Selecting from crystals of space group Pm-3m that contain oxygen by Debye temperature

To find a Debye temperature of 361.9 K, within 20.0 K, among 14 crystals of space group Pm-3m that contain oxygen, we calculate the Debye temperature of single candidates in turn, with PBEsol in Quantum ESPRESSO.

Earlier calculations have already provided the mean nearest-neighbour distance for all candidates. They are collected in the following table.

```
candidate,mean nearest-neighbour distance (Å)
Ca4Se3O,2.838
Mg3CuO4,2.100
Na8Se3O,2.684
Sc3AlO,2.348
BaSr3O4,2.620
SrCd3O4,2.405
Ba3PbO,2.940
Cr3GaO,2.047
Ca3GeO,2.529
SrMg3O4,2.281
Na3IO,2.531
Ca4S3O,2.736
Mg3CdO4,2.199
Ca4SeO3,2.574
```

Earlier results for crystals of space group Pm-3m that contain oxygen show that those with a larger mean nearest-neighbour distance mostly have a lower Debye temperature. We use this to guide the choice. Starting with Ca4S3O, we obtain 494.7 K. Since we are above the target, we choose a crystal with a larger mean nearest-neighbour distance. Ba3PbO, at 2.940 Å, gives 209.6 K. By a straight-line estimate, we want a mean nearest-neighbour distance of about 2.831 Å. The remaining candidate closest to this is Ca4Se3O, at 2.838 Å, and it gives 375.8 K. This value is within the tolerance, so this crystal is the one we wanted.